Screening crystals that contain tellurium by effective electron mass

Task: find, among 9 crystals that contain tellurium, a crystal whose effective electron mass is 0.34 mₑ (tolerance 0.02 mₑ). Method: rVV10, program: VASP, one candidate per run. From earlier calculations, the band gap of every candidate is known. The values are:

| candidate | band gap (eV) |
|---|---|
| Ge7SnTe8 (Cm) | 0.540 |
| Mo4Te7Se (Pm) | 0.621 |
| ScBiSb2Te6 (Cm) | 0.560 |
| Sc4Te5Se (Cm) | 0.398 |
| W2Te3Se (Cm) | 0.760 |
| W2Te3S (Cm) | 0.639 |
| Sn4TeSeS2 (Pm) | 0.520 |
| Ge2BiSbTe5 (P3m1) | 0.454 |
| GeBiSbTe4 (R-3m) | 0.373 |

The choice is guided by earlier results for crystals that contain tellurium: in these, a larger band gap mostly comes with a larger effective electron mass.

The search begins with Ge2BiSbTe5, which gives 0.14 mₑ. The last result is too low, so the next candidate has a larger band gap: ScBiSb2Te6, with 0.560 eV. It gives 0.35 mₑ. This is the crystal that was looked for. The search took two runs.